## Screening of crystals that contain zirconium for longitudinal speed of sound

Calculations with MACE-MPA-0 in MACE, made for one candidate at a time, are used to identify which of 11 crystals that contain zirconium has a longitudinal speed of sound of 6.1 km/s, within 0.1 km/s. Earlier calculations give the volume per atom of each candidate, as listed below.

```
candidate    structure  volume per atom (Å³)
Zr2CO           P4/mmm                  12.6
Zr3GeSn2            Cm                  21.9
KZr2AlO6         Fm-3m                  14.7
ZrTi2PtSi4          Pm                  15.4
Zr6AlSnC2        Fm-3m                  18.7
Zr4NiPt3Ge4        R3m                  19.2
Ba3Zr2SnO9       P-3m1                  15.1
Th2ZrO6          P-3m1                  13.7
Ce3ZrO8          Pm-3m                  13.0
ZrHfTiS6          P3m1                  17.7
Zr2Hf3N5        I4/mmm                  11.9
```

Among crystals that contain zirconium, a larger volume per atom has mostly gone with a lower longitudinal speed of sound in earlier results. The choice of candidate follows this. Calculation begins with Zr2CO, which gives 7.6 km/s. Since the result exceeds the target, the next candidate is ZrHfTiS6, with a larger volume per atom of 17.7 Å³. Its result is 5.6 km/s. According to a linear estimate from the last two results, the target corresponds to a volume per atom of about 16.4 Å³. The nearest remaining candidate is ZrTi2PtSi4, at 15.4 Å³, which yields 5.7 km/s. A smaller volume per atom is needed after this low result, and Th2ZrO6, at 13.7 Å³, is calculated next, giving 6.1 km/s. Since its value falls within the tolerance, this crystal is the one sought.